We look for the strain along [1-100] under uniaxial stress at which CrCdTeS (P3m1) has a volume per atom of 21.108 Å³. A deviation of up to 0.005 Å³ is accepted. The calculations use PBEsol in VASP 6.6.1. Calculations are available only at -0.5, 0, +0.5 and +1 %.

At 0 %, the first run gives 21.080 Å³.

At this point the value is too low. The relevant fact is that stretching a crystal usually gives it more volume. This points to +0.5 % as the next setting. The run gives 21.110 Å³.

This is within the tolerance of the target. The search stops here.